# Finding the biaxial strain in the (001) plane that gives GaInAs2 (P-4m2) a desired volume per atom

We want to find the biaxial strain in the (001) plane at which GaInAs2 (P-4m2) has a volume per atom of 26.16 Å³, to within 0.04 Å³, using PBE calculations in VASP 6.6.1. Calculations are available only at the following settings: -1.5, -0.75, 0, +0.75 and +1.5 %.

The first run, at 0 %, gives 26.62 Å³. The value so far is too high. Since stretching a crystal usually gives it more volume, the next setting to try is -0.75 %, which gives 26.41 Å³. Following a straight line through the previous two results leads to about -1.64 %, so the next run is at -1.5 %. It gives 26.19 Å³. This is within the tolerance, so the search ends here after three runs.